Finding the pressure that gives Sn (diamond) a target mean nearest-neighbour distance

We want to find the pressure that brings the mean nearest-neighbour distance of Sn (diamond) to 2.812 Å, give or take 0.008 Å, using PBE in Quantum ESPRESSO 7.5. Runs can be done at 0, 2, 4 and 6 GPa, but not at any setting in between or beyond.

At 0 GPa, the first result is 2.881 Å. The current result is too high. Given that pressure usually brings the atoms closer together, the setting 4 GPa is the sensible next step, and it yields 2.797 Å.

With the target somewhere between the results at 0 GPa and 4 GPa, the next choice is 2 GPa. That gives 2.835 Å. Between 2 GPa and 4 GPa, two neighbouring settings, the result crosses the target of 2.812 Å, yet neither result is close enough to count. The best we can offer is 4 GPa, which gives 2.797 Å. Linear interpolation places the target near 3.2 GPa.